## Among crystals that contain tin: a crystal with a target volume per atom

A volume per atom of 13.8 Å³ is wanted, within 0.6 Å³. The candidates are 11 crystals that contain tin. Each is calculated in turn, with PBE in VASP 6.6.1.

The mean atomic mass is already known for each candidate. It is listed below.

| candidate | structure | mean atomic mass (u) |
|---|---|---|
| TiSnAs2Te2 | Imm2 | 95.3 |
| La2ZnSnO6 | R-3 | 55.8 |
| Ni4SiSn | P-6m2 | 63.6 |
| Si5Sn3 | R3m | 62.1 |
| HfTi2SnO8 | Imm2 | 43.4 |
| WSnO5 | Pmm2 | 54.6 |
| Rb2SnBr6 | Fm-3m | 85.5 |
| GeSnPbC | P-4m2 | 102.6 |
| Sn2Pb3SeS4 | Cm | 106.6 |
| GeSnSeS | Pmm2 | 75.6 |
| Ti2WSnS8 | C2/m | 54.6 |

Among crystals that contain tin, a higher mean atomic mass has mostly been found together with a larger volume per atom. The choice of candidates is guided by this.

For Sn2Pb3SeS4, taken first, a volume per atom of 26.9 Å³ is found. The result is too high. A lower mean atomic mass is therefore sought. GeSnSeS is chosen (75.6 u), and it gives 25.2 Å³. The value is too high. The next candidate, HfTi2SnO8, has a lower mean atomic mass (43.4 u). For it, 11.7 Å³ is obtained. The value is too low. The next candidate, WSnO5, has a higher mean atomic mass (54.6 u). For it, 13.4 Å³ is obtained. The crystal sought has therefore been found.